Which thickness of a film with (110) faces yields the wanted mean nearest-neighbour distance in AlNi (CsCl type)

The goal is the thickness of a film with (110) faces at which AlNi (CsCl type) has a mean nearest-neighbour distance of 2.4416 Å, to within 0.0010 Å. Each run uses PBEsol in VASP 6.6.1. Runs are possible only at 6.1, 10.1, 14.2 and 18.2 Å.

We start at 6.1 Å and get 2.4341 Å.
The value from the first run is too low. That run used an extreme setting, so every remaining setting lies on one side. We try 10.1 Å next and get 2.4421 Å.
Close enough to the target of 2.4416 Å. The search ends after two runs.